Here we have 11 crystals that contain hafnium, and we want the one whose formation energy is -0.6838 eV/atom, within 0.1000 eV/atom. We'll compute formation energy candidate by candidate with PBEsol in VASP 6.6.1. What we do know up front is the mean atomic mass of every candidate:

| candidate | mean atomic mass (u) |
|---|---|
| SrHfTiPbO6 (Pmm2) | 61.72 |
| HfTiNbVO8 (Pm) | 41.52 |
| BaHfSi3O9 (P-6c2) | 38.86 |
| ZrHfW2Mo2 (Imm2) | 138.22 |
| HfV3O8 (Pm) | 38.28 |
| Sr3HfTi2O9 (P4/mmm) | 45.41 |
| HfVSn2O8 (Immm) | 49.57 |
| HfTiN (Pm) | 80.12 |
| HfTa3O8 (I4/mmm) | 70.78 |
| Hf2Ti4SiGeO16 (I222) | 37.71 |
| Sr2HfNbO6 (I4/m) | 54.26 |

So to pick the next candidate, we lean on what earlier results show for crystals that contain hafnium: those with a higher mean atomic mass mostly have a higher formation energy.

Starting with SrHfTiPbO6, the result is -2.9518 eV/atom. This is too low. A crystal with a higher mean atomic mass is next. This is ZrHfW2Mo2, with a mean atomic mass of 138.22 u. It gives -0.1470 eV/atom. Too high. Next is HfTiN, whose mean atomic mass is lower at 80.12 u, and it gives -1.4204 eV/atom. If you put the results so far next to the rule that guided the search, the window for mean atomic mass is 80.12 u to 138.22 u. That's where the crystal we're after should be. The trouble is that none of the remaining candidates lands there. Our nearest result is for ZrHfW2Mo2: -0.1470 eV/atom.